The aim was a density of 4.50 g/cm³ for NbTeF2 (P4/mmm), within 0.01 g/cm³, by varying the biaxial strain in the (001) plane. Calculations used MACE-MPA-0 in MACE. Only 0, +1.2, +2.4 and +3.6 % are available as settings for the runs.

Starting at 0 %, we obtain 4.69 g/cm³. The current result is too high. Because stretching a crystal usually lowers its density, the search moved to +2.4 %, which gave 4.56 g/cm³. A straight line through the last two runs reaches the target at about +3.5 %. The nearest available setting is +3.6 %, which gives 4.50 g/cm³. This is within the tolerance, and the search ends.